This search covers 16 sheets that contain selenium. The target is a band gap of 0.45 eV, within 0.07 eV. PBEsol+D3 calculations in SIESTA are run for one candidate at a time. The table below gives the mean nearest-neighbour distance of each candidate, taken from earlier calculations.

| candidate | form | mean nearest-neighbour distance (Å) |
|---|---|---|
| Ga4SeS3 | single layer | 2.3613 |
| Al2SeS | 2 layers | 2.3899 |
| In4Se3S | single layer | 2.6074 |
| AlGa5Te5Se | single layer | 2.5290 |
| Bi2Se3 | single layer | 2.9010 |
| Ga2SeS | parallel, S over Ga | 2.4034 |
| SnSe2 | 3 layers | 2.7396 |
| In3Se2S | single layer | 2.5919 |
| Sn4Te3SeS4 | 2 layers | 2.7158 |
| GaSe | single layer | 2.4482 |
| ZnSnSe2 | 2 layers | 2.5647 |
| Ga5InTe5Se | single layer | 2.5654 |
| In2TeSe | single layer | 2.7367 |
| Sb2Se3 | 2 layers | 2.7088 |
| Bi2Sb2Te3Se3 | 2 layers | 2.9145 |
| Ga2TeSe | 2 layers | 2.4997 |

The choice of candidates follows a trend seen in earlier results for sheets that contain selenium. In these, a larger mean nearest-neighbour distance usually comes with a smaller band gap.

The calculation for Ga2SeS comes first. It yields 1.73 eV. This is too high. A crystal with a larger mean nearest-neighbour distance is next: Sb2Se3, with 2.7088 Å. It gives 0.73 eV. From a linear estimate through the last two points, the target lies at a mean nearest-neighbour distance of about 2.7943 Å. SnSe2, at 2.7396 Å, comes closest and returns 0.54 eV. The value is above the target. The next candidate needs a larger mean nearest-neighbour distance. Bi2Se3 has 2.9010 Å and gives 0.97 eV. Contrary to expectation, Bi2Se3 moved the result away from the target. The mean nearest-neighbour distance is only a rough guide. Because the value exceeds the target, Bi2Sb2Te3Se3 is tried next, since its mean nearest-neighbour distance of 2.9145 Å is larger. It returns 0.47 eV. The target is reached with Bi2Sb2Te3Se3, at 0.47 eV. This took five runs.